Locating the biaxial strain in the (11-20) plane that yields a desired mean nearest-neighbour distance for HfRuP (P-62m)

At which biaxial strain in the (11-20) plane does the mean nearest-neighbour distance of HfRuP (P-62m) reach 2.5004 Å, within 0.0020 Å? We answer this with PET-MAD-S 1.6 calculations in UPET. Calculations are available only at -3, -2, -1 and 0 %.

A first calculation at 0 % returns 2.5320 Å.

−2 % is chosen next because the value is too high and stretching a crystal usually moves its atoms apart. This run gives 2.5004 Å. No further adjustment is required, as this result meets the tolerance.